Using LDA in CP2K, runs on GaN (wurtzite) are made at several values of biaxial strain in the (0001) plane until the effective hole mass comes to 0.426 mₑ, within 0.008 mₑ. Only the settings 0, +1, +2 and +3 % were available for the calculations.

Starting at 0 %, the calculation yielded 0.448 mₑ. Because the first run was made at the extreme setting and its result was too high, the search can proceed in one direction only. The run at +2 % followed and gave 0.375 mₑ. The last two results, joined by a straight line, indicate roughly +0.6 %. At +1 %, the closest setting, the result was 0.406 mₑ. The target of 0.426 mₑ is bracketed by the results for 0 % and +1 %, which are neighbours among the available settings. Both miss the tolerance, so no setting is accepted. The result for +1 % is the closest, at 0.406 mₑ. By linear interpolation the target would be reached at about +0.5 %.